I ask at which biaxial strain in the (010) plane the mean nearest-neighbour distance of Ba2TaBiO6 (C2/m) reaches 2.1897 Å, within 0.0030 Å, and answer it with PBEsol calculations in VASP. For this question I am restricted to runs at -3, -1.5, 0, +1.5 and +3 %.

I start at 0 % and obtain 2.1612 Å. I next try +1.5 %, because the current value is too low and stretching a crystal usually moves its atoms apart. The run gives 2.1759 Å. From the last two runs, a straight line points to about +2.9 %. At +3 %, the nearest available setting, the result is 2.1896 Å. This meets the target of 2.1897 Å within the tolerance, so no further run is needed.